What pressure gives Sn (diamond) the density we want?

We want the pressure at which Sn (diamond) has a density of 5.892 g/cm³, to within 0.030 g/cm³, and we find it with PBE calculations in Quantum ESPRESSO. The possible settings are 0, 2, 4 and 6 GPa. Runs at other values are not an option.

At 0 GPa, the first calculation comes out at 5.391 g/cm³. Physics gives a clear hint here, since pressure raises the density. As the value so far is too low, the next step is 2 GPa, which yields 5.659 g/cm³. A straight line through the last two runs reaches the target at about 3.7 GPa. The nearest available setting is 4 GPa, which gives 5.890 g/cm³. This is close enough to the target of 5.892 g/cm³, and the search stops.